### A crystal with a set band gap among crystals that contain lithium

Which of 11 crystals that contain lithium has a band gap of 5.03 eV, within 0.10 eV? The band gap is calculated with PBEsol in the unnamed code, one candidate at a time. For each candidate, the formation energy from earlier calculations is as follows:

```
candidate    structure  formation energy (eV/atom)
LiMgSb          P4/nmm                       -0.52
LiMgPt6         P4/mmm                       -0.47
SrLi2CdSb2      Pmc2_1                       -0.66
Li2BrCl           P3m1                       -1.76
LiGaSeS     I2_12_12_1                       -0.97
Li2HgSiSe4       I-42m                       -0.71
NaLiAl2Se4      C222_1                       -0.99
Li2ZnSiS4       Pmn2_1                       -1.04
Na2LiCuTe2       P-6m2                       -0.68
LiV2O5            Pmmn                       -2.37
Li3Cu3AsP         P3m1                       -0.37
```

In earlier results for crystals that contain lithium, those with a higher formation energy mostly have a smaller band gap. The choice of candidate follows this trend.

1. First calculated is Li2ZnSiS4: 2.83 eV.
2. Since the result lies below the target, Li2BrCl comes next, with a lower formation energy of -1.76 eV/atom. Its value is 5.03 eV.

With this result, the crystal sought is found after two runs.